Here I determine the biaxial strain in the (0001) plane at which BaTiO3 (R3m) reaches a band gap of 4.88 eV, within 0.01 eV, by calculation with PBE0 in VASP. The structures used here had already been relaxed with PBE. The settings available to me are 0, +1, +2 and +3 %, and nothing in between.

At 0 % I obtain 4.75 eV. Starting from the extreme setting gave a value that is too low, so I move inward to +2 %. The result is 4.84 eV.

From the last two points, a straight line gives roughly +2.9 %. The closest setting I can use is +3 %, and it gives 4.88 eV. This satisfies the tolerance, so no further run is needed.

For reference, here are all the runs described above, in the order they were carried out.

| strain (%) | band gap (eV) |
|---|---|
| 0 | 4.75 |
| 2 | 4.84 |
| 3 | 4.88 |